Question for this entry: which of the 14 crystals of space group Pmmm reaches a mean nearest-neighbour distance of 2.62 Å (within 0.03 Å)? Each candidate gets its own PBEsol calculation in the unnamed code.

I list the known mean atomic mass of every candidate here:

| candidate | mean atomic mass (u) |
|---|---|
| MnNi2Pd | 69.69 |
| Hf2TaNbC4 | 84.86 |
| AlCu3 | 54.41 |
| FeCo2Ni | 58.10 |
| Ti2GeSnO8 | 34.59 |
| TaMnB4 | 46.52 |
| Hf2TaNbGe4 | 115.17 |
| Ti3MoN4 | 36.95 |
| ZrTi3Si4 | 43.40 |
| NbW2Mo | 139.13 |
| Hf2TaNbSi4 | 92.90 |
| Fe3CoNi8 | 58.00 |
| NiCu3 | 62.33 |
| NiPdW2 | 133.20 |

From what I have seen before for crystals of space group Pmmm, the mean atomic mass and the mean nearest-neighbour distance tend to rise together. I pick candidates on that basis.

Candidate 1 is Fe3CoNi8. Result: 2.45 Å. Too low. I moved to Hf2TaNbC4, whose mean atomic mass is higher (84.86 u), and got 2.21 Å. The rule of thumb fails for Hf2TaNbC4: the result moved away from the target. There is more to it than the mean atomic mass. To bring the value up I chose NbW2Mo, whose mean atomic mass of 139.13 u is higher. Its result is 2.74 Å. A straight line through the last two results puts the target at a mean atomic mass of about 126.84 u. Among those left, NiPdW2 comes nearest (133.20 u), and it gives 2.60 Å. Close enough to 2.62 Å. This is the one.